# Reaching a target volume per atom for W3MoS8 (P-6m2) by adjusting the biaxial strain in the (0001) plane

The target is a volume per atom of 17.3 Å³ for W3MoS8 (P-6m2). A deviation of up to 0.1 Å³ is acceptable. We change the biaxial strain in the (0001) plane and calculate with PET-OMAD-S+D3(BJ) in UPET. Only the following settings can be chosen for a run: 0, +1.5, +3 and +4.5 %.

We begin at 0 %. The first run gives 16.5 Å³.

The current value is too low. Here the physics helps, since stretching a crystal usually gives it more volume. The next setting is therefore +1.5 %. It gives 16.9 Å³.

Draw a straight line through the last two runs. It reaches the target at about +3.0 %. The nearest available setting is +3 %, which gives 17.3 Å³.

This result is within the tolerance. No more runs are needed.

The table below lists every run described above, in the order in which it was made.

```
strain (%)  volume per atom (Å³)
0                           16.5
1.5                         16.9
3                           17.3
```